Calculations with r2SCAN in VASP determine at which biaxial strain in the (111) plane the density of Cu3AsS4 (P-43m) reaches 4.439 g/cm³, to within 0.010 g/cm³. The accessible settings are limited to -2, -1, 0, +1 and +2 %.

At 0 %, the first run yields 4.498 g/cm³. So far the result is too high. Because stretching a crystal usually lowers its density, the search moves to +1 %. The result there is 4.443 g/cm³. The result lies close enough to 4.439 g/cm³, within the tolerance, and the search is complete.